Which of 13 tellurium vacancies has a defect formation energy of 3.00 eV, within 0.08 eV? The defect formation energy is calculated with LDA in CP2K, one candidate at a time.

The maximum shift of a host atom of each candidate is known from earlier calculations and is listed in the following table.

| candidate | crystal structure | defect | max. shift of a host atom (Å) |
|---|---|---|---|
| MoTe4Br | – | Te vacancy (site 1 of 4), sheet, cell of 35 atoms | 0.56 |
| GeTe | Cm | Te vacancy, −1.6% biaxial strain in the (10-10) plane, cell of 31 atoms | 0.64 |
| GeBiSbTe4 | R3m | Te vacancy (next to 3 Ge and 3 Sb), cell of 27 atoms | 0.20 |
| CdPbTeSe | R3m | Te vacancy, +3% biaxial strain in the (0001) plane, cell of 27 atoms | 0.56 |
| GeBi2Te4 | R3m | Te vacancy (next to 3 Bi and 3 Ge), cell of 27 atoms | 0.19 |
| Sn2Te2SeS | P3m1 | Te vacancy (site 1 of 2), cell of 23 atoms | 0.12 |
| Bi3SbTe6 | – | Te vacancy (site 1 of 6), sheet, cell of 19 atoms | 0.21 |
| ZnCdTe2 | P3m1 | Te vacancy (next to 1 Cd and 3 Zn), cell of 35 atoms | 1.83 |
| Ga2Tl2Te3Se | Fmm2 | Te vacancy (site 2 of 2), cell of 31 atoms | 0.40 |
| TiMoTe2Se2 | P-6m2 | Te vacancy, cell of 23 atoms | 0.60 |
| SnTe2 | Fd-3m | Te vacancy, cell of 23 atoms | 0.27 |
| BiSbTe2Se | R3m | Te vacancy (site 2 of 4), cell of 29 atoms | 0.17 |
| Cd5Te4Se | R3m | Te vacancy (site 3 of 4), cell of 29 atoms | 0.89 |

For tellurium vacancies, a higher defect formation energy has mostly been found together with a larger maximum shift of a host atom in earlier results, and candidates are chosen on this basis.

The first crystal calculated is the Te vacancy in CdPbTeSe, with a defect formation energy of 1.89 eV. As the value lies below the target, the Te vacancy in Cd5Te4Se is selected, having a larger maximum shift of a host atom of 0.89 Å. It gives 2.57 eV. Since the result is too low, a larger maximum shift of a host atom is required. The candidate the Te vacancy in ZnCdTe2 (1.83 Å) gives 3.02 eV. This crystal is accordingly taken as the one that was looked for, and no further crystals are examined.